This search covers 10 crystals of the NiAs type and looks for a Fermi velocity of 4.794 ×10⁵ m/s within 0.300 ×10⁵ m/s, using WC as implemented in FLEUR for one candidate after another. The atomic positions and cell shapes used here were obtained earlier with PBEsol. The table below lists the mean atomic mass of each candidate, which is already known.

| candidate | mean atomic mass (u) |
|---|---|
| PtGe | 133.86 |
| SiSn | 73.40 |
| FeAs | 65.38 |
| PtPb | 201.14 |
| HfN | 96.25 |
| NbN | 53.46 |
| FeP | 43.41 |
| MoN | 54.98 |
| PtSn | 156.90 |
| SnS | 75.38 |

To pick candidates we lean on earlier results for crystals of the NiAs type: those with a higher mean atomic mass mostly have a higher Fermi velocity. First up is PtSn, with a result of 9.663 ×10⁵ m/s. That is too high, so next we take a crystal with a lower mean atomic mass: MoN, whose mean atomic mass is 54.98 u. It gives 7.060 ×10⁵ m/s. To bring the value down we choose a lower mean atomic mass: FeP has 43.41 u and gives 3.167 ×10⁵ m/s. A linear estimate from the last two results points to a mean atomic mass of about 48.25 u. The closest remaining candidate is NbN, at 53.46 u. It gives 4.722 ×10⁵ m/s. That meets the target of 4.794 ×10⁵ m/s within the tolerance, and the search stops here.